For Zn2Al3InO8 (R-3m), the pressure is varied until the density is 5.508 g/cm³ within 0.020 g/cm³. All runs use PET-MAD-S 1.6 in UPET 0.3.1. No settings other than 0, 4, 8 and 12 GPa are available for runs.

Starting at 0 GPa gives 5.279 g/cm³.

So far the result is too low, and because pressure raises the density, the search moves to 4 GPa: 5.393 g/cm³.

A linear estimate through the last two results gives about 8.0 GPa. Nearest available is 8 GPa: 5.500 g/cm³.

This meets the target within the tolerance. The search ends after three runs.